A crystal with a given ionisation energy among films with (11-20) faces

We search 11 films with (11-20) faces for an ionisation energy of 4.966 eV, allowing 0.040 eV. One candidate at a time is calculated with PBE+D3 in VASP. The geometries are those obtained by relaxing each crystal with PBE. Table: band gap for each candidate, taken from earlier calculations.

```
candidate        crystal structure    film  band gap (eV)
Si3SnC4(11-20)                P3m1   8.1 Å          0.286
MgZnO2(11-20)                  R3m   9.8 Å          1.844
CaGaGeH(11-20)                P3m1  10.4 Å          0.526
CuCl(11-20)               wurtzite   7.7 Å          1.417
Si2GeC(11-20)                  R3m   3.6 Å          0.880
LaAgO2(11-20)                 R-3m   3.8 Å          2.757
Al2AsP(11-20)                  R3m   9.9 Å          0.899
Al2BiAs(11-20)                P3m1  10.7 Å          0.762
MgCdTe2(11-20)                 R3m  11.6 Å          1.724
AlGa2As3(11-20)               P3m1  10.2 Å          0.827
MgGeN2(11-20)                 P3m1   4.9 Å          0.808
```

The choice of candidate rests on a trend from earlier results for films with (11-20) faces. Those with a larger band gap mostly show a higher ionisation energy. The calculation for Si2GeC(11-20), the first candidate, gives 5.010 eV. This is too high, so the next candidate has a smaller band gap: MgGeN2(11-20), at 0.808 eV. It gives 5.224 eV. Against the rule of thumb, MgGeN2(11-20) moved the value away from the target. The band gap alone does not decide the outcome. To bring the value down toward the target, a smaller band gap was tried: Si3SnC4(11-20), at 0.286 eV, which gave 4.943 eV. Its value matches the target of 4.966 eV within the tolerance, so this is the crystal we were looking for.